## Finding the share of Cl replaced by I that gives KCl (rock salt) a chosen effective hole mass

At which share of Cl replaced by I does the effective hole mass of KCl (rock salt) come to 1.64 mₑ, within 0.03 mₑ? This is answered with PBE+D3(BJ) in CP2K. The structures used here come from an earlier relaxation with PBEsol. Runs are available only at 0, 25, 50, 75 and 100 %.

At 75 %, the first run gives 1.07 mₑ. This is too low. One run does not show which way to go. So a second run is made at 25 %. It gives 1.27 mₑ. The value moved toward the target but did not reach it. So the next run is at 0 %, further along. It gives 1.64 mₑ. This meets the target of 1.64 mₑ within the tolerance. The search is complete.